# Which of the films that contain aluminium has the desired ionisation energy?

Out of 11 films that contain aluminium, we look for a crystal whose ionisation energy comes to 6.5 eV, allowing 0.1 eV. Its ionisation energy is computed candidate by candidate with PBE in SIESTA 5.4.2. The structures used here were not relaxed with the same method but had been relaxed beforehand with r2SCAN. Before the search begins, it helps to recall the band gap of each candidate, which earlier calculations have already provided. These values are given in the following table.

```
candidate          crystal structure    film  band gap (eV)
Al2AsP(110)                   Pmn2_1   6.8 Å           1.79
AlBN2(010)                        Cm   6.7 Å           2.09
AlGa2Sb2As(11-20)               P3m1   6.4 Å           0.22
ScAlO3(11-20)                    R3c  10.1 Å           3.87
Al4GaSb4As(010)                   Cm   6.5 Å           0.19
AlIn2SbAs2(010)                 Imm2   8.6 Å           0.82
LaScAl2O6(100)                  Imm2   8.0 Å           3.06
AlGaO3(010)                       Cc   5.6 Å           3.20
AlInP2(11-20)                    R3m   8.0 Å           1.46
AlGaIn4As6(010)                   Cm  12.6 Å           0.83
AlAs(110)                zinc blende   6.0 Å           0.36
```

The choice of candidates is guided by what earlier results show for films that contain aluminium, namely that those with a larger band gap mostly have a higher ionisation energy.

The first candidate is AlBN2(010), and its ionisation energy comes out as 5.0 eV. Because the last value is too low, the next candidate should have a larger band gap. ScAlO3(11-20), at 3.87 eV, is chosen and yields 6.5 eV. Because this result meets the target of 6.5 eV within the tolerance, this crystal is the one the search was after.